At which biaxial strain in the (11-20) plane does the density of Sn2PbSe2S (P-3m1) come to 6.894 g/cm³, within 0.020 g/cm³? Calculations with PBEsol in GPAW answer this. Runs are possible at -3.6, -2.4, -1.2 and 0 % only.

The search begins at 0 %, which yields 6.785 g/cm³.

So far the result is too low, and stretching a crystal usually lowers its density. The next run therefore uses -2.4 % and yields 6.991 g/cm³.

A linear estimate from the last two runs puts the target near -1.3 %. The run at -1.2 %, the closest setting available, gives 6.887 g/cm³.

This lies within the tolerance, so the search stops here.